## Matching a target change in volume per atom within point defects in crystals that contain tin

Using PBE+D3(BJ) in VASP, candidates among 9 point defects in crystals that contain tin are calculated one by one until one has a change in volume per atom within 0.100 % of −1.620 %. The distance to the site's neighbours of each candidate is known from earlier calculations:

```json
[
  {"candidate": "PtSn3Se2S6", "crystal structure": "Cm", "defect": "I-doped, cell of 24 atoms", "mean distance to neighbours (Å)": 2.95},
  {"candidate": "ZnSn2O3", "crystal structure": "P2_1/m", "defect": "Cd-doped, cell of 24 atoms", "mean distance to neighbours (Å)": 2.33},
  {"candidate": "WSnSe4", "crystal structure": "P-6m2", "defect": "In-doped, cell of 24 atoms", "mean distance to neighbours (Å)": 2.70},
  {"candidate": "ZrSn2S6", "crystal structure": "P-3m1", "defect": "Ta-doped, cell of 36 atoms", "mean distance to neighbours (Å)": 2.49},
  {"candidate": "ZrSnSe3S", "crystal structure": "P3m1", "defect": "Br-doped, cell of 24 atoms", "mean distance to neighbours (Å)": 2.82},
  {"candidate": "ZrSn2Se5S", "crystal structure": "P3m1", "defect": "In-doped, cell of 36 atoms", "mean distance to neighbours (Å)": 2.74},
  {"candidate": "PtSn2Se5S", "crystal structure": "Cm", "defect": "20% As", "mean distance to neighbours (Å)": 2.66},
  {"candidate": "TaSnSe2S2", "crystal structure": "P3m1", "defect": "5.56% Cl", "mean distance to neighbours (Å)": 2.76},
  {"candidate": "ZrHfSnSe6", "crystal structure": "P3m1", "defect": "Te-doped, cell of 36 atoms", "mean distance to neighbours (Å)": 2.87}
]
```

To choose the next candidate, use the trend seen earlier for point defects in crystals that contain tin: those with a larger distance to the site's neighbours mostly have a larger change in volume per atom.

First comes TaSnSe2S2 with 5.56% Cl. Its change in volume per atom is 0.966 %.

That is too high, so a crystal with a smaller distance to the site's neighbours comes next: Ta-doped ZrSn2S6, with a distance to the site's neighbours of 2.49 Å. It gives −1.607 %.

This is the crystal that was looked for, so the search ends here.